Question: which of 12 crystals that contain zirconium reaches a Young's modulus of 66.12 GPa, within 8.00 GPa? Candidates are taken one by one and calculated with EAM in LAMMPS.

The table below collects the volume per atom for every candidate, as found in earlier calculations.

\begin{tabular}{lr}
\hline
candidate & volume per atom (Å³) \\
\hline
ZrNi3 (Cu3Au type) & 12.8 \\
ZrCu6W (Pmm2) & 13.1 \\
ZrTiW12 (Cmmm) & 16.3 \\
ZrTa (R-3m) & 20.6 \\
ZrPd6Mo (Pmm2) & 16.3 \\
Zr2FeCu3 (R-3m) & 14.0 \\
Zr2Ti3 (R-3m) & 19.7 \\
Zr2CuPt (P4/mmm) & 18.0 \\
ZrAlFe4 (Pmma) & 13.6 \\
Zr2FeNi3 (R-3m) & 13.5 \\
ZrAlAg (Imma) & 18.6 \\
ZrFe2 (cubic Laves) & 13.7 \\
\hline
\end{tabular}

The choice is guided by a trend seen earlier for crystals that contain zirconium. Those with a larger volume per atom mostly show a lower Young's modulus.

First calculated: Zr2CuPt, giving 104.07 GPa. That is above the target, so the next candidate has a larger volume per atom: Zr2Ti3, at 19.7 Å³. It gives 64.56 GPa. This crystal is the one that was looked for, so the search stops here.